### Determination of the biaxial strain in the (001) plane required for a target volume per atom in TiSi (Cmmm)

For TiSi (Cmmm), the biaxial strain in the (001) plane required to bring the volume per atom to 14.902 Å³, within 0.040 Å³, was established by a series of PBE calculations with GPAW 26.7.0. No runs are possible at settings other than -1.5, 0, +1.5 and +3 %.

The search was started at 0 %, where 14.622 Å³ was found.

The value obtained so far was too low. Since stretching a crystal usually gives it more volume, the search moved to +1.5 %, which gave 14.888 Å³. Agreement within the tolerance was thereby reached after two runs, and the search was ended.